Here the question is which of 11 crystals of three elements reaches a minimum direct gap of 5.26 eV, within 0.20 eV. We answer it by calculating one candidate after another with r2SCAN+rVV10 in the unnamed code.

The table below collects the volume per atom of every candidate, taken from earlier calculations.

```
candidate	structure	volume per atom (Å³)
LiGaS2	I-42d	19.7
WPbO4	I4_1/a	14.8
Cs2Sn2O3	R-3m	25.3
MgZn3O4	P3m1	11.7
Ga2CCl2	P-3m1	15.8
NaMgF3	Pnma	11.0
SrSnO2	P4mm	17.0
Al3As2P	P3m1	21.9
Hf3TiS8	P-3m1	21.6
ZnPbO2	P4mm	16.1
SrZnF4	Cmc2_1	13.4
```

The choice follows a trend from earlier results for crystals of three elements: those with a larger volume per atom mostly have a smaller minimum direct gap. First in line is ZnPbO2, with a calculated minimum direct gap of 2.10 eV. To raise the result, the next candidate is NaMgF3, whose volume per atom of 11.0 Å³ is smaller. It gives 8.07 eV. The linear estimate from the two latest results points to a volume per atom near 13.4 Å³. The closest remaining candidate is SrZnF4, at 13.4 Å³, which yields 5.38 eV. The search therefore ends with this crystal, after three runs.